### On the biaxial strain in the (001) plane needed for a given strain normal to the plane in Ca3PbF8 (Cmmm)

The question here is the biaxial strain in the (001) plane at which Ca3PbF8 (Cmmm) attains a strain normal to the plane of -2.822 %, within 0.300 %, and it is answered by calculations with PET-MAD-S 1.6 in UPET 0.3.1. Runs could be performed at -3, -1.5, +1.5 and +3 % and at no other settings.

At +1.5 %, the first run yields -1.433 %.
The value so far was too high. Since a crystal that is stretched in a plane usually gets thinner across it, the next run moved to +3 %, which gave -2.904 %.
That result is within the tolerance, and no further runs were needed.
Between the runs, interpolation gives about +2.92 % as the point where -2.822 % is reached exactly.